Calculations with MACE-MPA-0 in MACE, carried out for one candidate at a time, are used to find which of 13 crystals of 5 elements has a mean nearest-neighbour distance of 2.4104 Å within 0.0200 Å.

Already known for all candidates is the mean atomic mass, shown in the table below.

\begin{tabular}{lr}
\hline
candidate & mean atomic mass (u) \\
\hline
SrFeRuPbO6 (F-43m) & 54.77 \\
BaNaZrBiO6 (P4/nmm) & 55.65 \\
CdCuAgGeSe4 (I-4) & 84.04 \\
CaEuHfTiO6 (F-43m) & 51.44 \\
RbSrLaWO6 (F-43m) & 59.18 \\
CaHfSnPbO6 (F-43m) & 64.05 \\
Cd2Pb4TeSe4S (Amm2) & 127.43 \\
KSrSnBiO6 (F-43m) & 55.04 \\
Al3GaGeSb2Te (Cm) & 74.30 \\
Ba2SrTi4PbO12 (I4/mmm) & 47.65 \\
Mg2Zn3CdTe2Se4 (Cm) & 77.35 \\
Mg2Zn2SiSnO8 (Imm2) & 32.44 \\
SrCaZrTiO6 (Pmm2) & 36.28 \\
\hline
\end{tabular}

Among crystals of 5 elements, a higher mean atomic mass has in earlier results mostly gone together with a larger mean nearest-neighbour distance, and the selection follows this relation.

Calculated first, CaEuHfTiO6 has a mean nearest-neighbour distance of 2.1461 Å.

Since the result is too low, Mg2Zn3CdTe2Se4 is chosen next for its higher mean atomic mass (77.35 u). Its calculation yields 2.5762 Å.

The last two results, taken on a straight line, point to a mean atomic mass of about 67.36 u. The closest remaining crystal, CaHfSnPbO6 with 64.05 u, gives 2.2231 Å.

Following a straight line through the two most recent results leads to a mean atomic mass near 71.10 u. The next candidate is therefore Al3GaGeSb2Te, at 74.30 u, giving 2.5612 Å.

The search ended without a match. The results so far and the rule that guided the search place the wanted crystal at a mean atomic mass between 64.05 u and 74.30 u, but none of the untried candidates lies in that range. The closest result was that of Al3GaGeSb2Te, at 2.5612 Å.